Among 11 crystals that contain niobium, one is sought with a formation energy of -0.70 eV/atom, within 0.05 eV/atom. Since each formation energy must be calculated with PBEsol in VASP 6.6.1, the candidates are taken one by one. The table below lists the volume per atom of every candidate, taken from earlier calculations.

| candidate | volume per atom (Å³) |
|---|---|
| TiTaNbSi3 (I4mm) | 16.4 |
| HfNb2N3 (P4/mmm) | 10.8 |
| NbCoNiSi2 (I-4m2) | 12.6 |
| Ta2NbTl3B2O12 (Amm2) | 13.4 |
| NbMo3C2N2 (P3m1) | 10.3 |
| TaNb5N6 (P-6) | 11.2 |
| TaNbIr4Mo2Si4 (Pm) | 14.3 |
| Nb7NiSi8 (Pm) | 14.8 |
| NbVN2 (P-62m) | 9.6 |
| Nb3Pt4 (I4/mmm) | 16.2 |
| ZrHfNb2W2 (Pmma) | 18.7 |

Earlier results for crystals that contain niobium show that those with a larger volume per atom mostly have a higher formation energy. This guides the choice of the next candidate. The first candidate is Nb7NiSi8, and its formation energy comes out as -0.57 eV/atom. The result exceeds the target. The next candidate therefore has a smaller volume per atom: TaNbIr4Mo2Si4 (14.3 Å³), which gives -0.72 eV/atom. With this value the target of -0.70 eV/atom is met within the tolerance, and this crystal is taken as the one sought.